Matching a target surface energy among films with (11-20) faces that contain arsenic

Here we search 12 films with (11-20) faces that contain arsenic for a surface energy of 0.813 J/m², to within 0.020 J/m². Each candidate is calculated in turn with PET-OMat-S+D3(BJ), using UPET. The table below shows each candidate's mean nearest-neighbour distance, as found in earlier calculations.

| candidate | crystal structure | film | mean nearest-neighbour distance (Å) |
|---|---|---|---|
| AlTlAsP(11-20) | P3m1 | 10.3 Å | 2.455 |
| CaBe2As2(11-20) | P-3m1 | 9.5 Å | 2.367 |
| GaInSbAs(11-20) | R3m | 6.5 Å | 2.558 |
| Al2GaAsP2(11-20) | P3m1 | 3.9 Å | 2.329 |
| InAgAsI(11-20) | R3m | 4.3 Å | 2.604 |
| Al3SbAs2(11-20) | P3m1 | 8.3 Å | 2.481 |
| Ga2In3As5(11-20) | R3m | 4.2 Å | 2.508 |
| Al2GaSbAs2(11-20) | P3m1 | 6.2 Å | 2.490 |
| Al2AsP(11-20) | R3m | 11.8 Å | 2.367 |
| AlAs(11-20) | wurtzite | 10.0 Å | 2.439 |
| In2SbAs(11-20) | P3m1 | 4.4 Å | 2.672 |
| Ga3AsP2(11-20) | P3m1 | 3.9 Å | 2.333 |

In earlier results for films with (11-20) faces that contain arsenic, a lower surface energy mostly came with a larger mean nearest-neighbour distance, so the mean nearest-neighbour distance serves as a guide. For the first candidate, GaInSbAs(11-20), the calculated surface energy is 0.671 J/m². Below target. Next is Al3SbAs2(11-20), chosen for its smaller mean nearest-neighbour distance (2.481 Å), and it gives 0.810 J/m². This crystal fits the target, and the search ends here.